Using LDA in GPAW, we calculate the volume per atom of 10 crystals that contain gallium one at a time until one reaches 10.88 Å³, within 0.50 Å³.

The following table gives the mean atomic mass, already available for all candidates.

```
candidate     structure  mean atomic mass (u)
LaGa3Ag           I-4m2                  91.2
AlGa2In2As5          Cm                  77.1
Al3Ga3Au2Ir2         Pm                 106.8
Ga2PN             P-4m2                  46.1
GaFe          CsCl type                  62.8
AlGa2N3            P3m1                  34.7
YGaO3            I4/mcm                  41.3
GaSe               C2/m                  74.3
Sc2GaN3           P-3m1                  33.6
Ga2O3               R3m                  37.5
```

Within crystals that contain gallium, earlier results link a higher mean atomic mass to a larger volume per atom in most cases, which offers a guide for the search.

1. The search starts with Al3Ga3Au2Ir2, whose volume per atom is found to be 16.10 Å³.
2. Being above the target, this result leads us to AlGa2In2As5, which has a lower mean atomic mass of 77.1 u. The calculation returns 24.17 Å³.
3. The result for AlGa2In2As5 moved away from the target, against the rule of thumb, so the mean atomic mass is evidently not all that matters. The search continues. Being above the target, this result leads us to AlGa2N3, which has a lower mean atomic mass of 34.7 u. The calculation returns 11.11 Å³.

The search thus ends with this crystal, which matches the target of 10.88 Å³ within the tolerance. In total it took three runs.